At which biaxial strain in the (001) plane does the Fermi velocity of InIr (CsCl type) reach 3.15 ×10⁵ m/s, within 0.04 ×10⁵ m/s? Calculations with AM05 in VASP 6.6.1 answer this. The available settings are limited to 0, +1, +2 and +3 %.

The first run, at +2 %, gives 3.66 ×10⁵ m/s. The value is too high. A single run gives no direction, so the next try is at 0 %. The result is 3.16 ×10⁵ m/s. This lies within the tolerance. The search ends after two runs.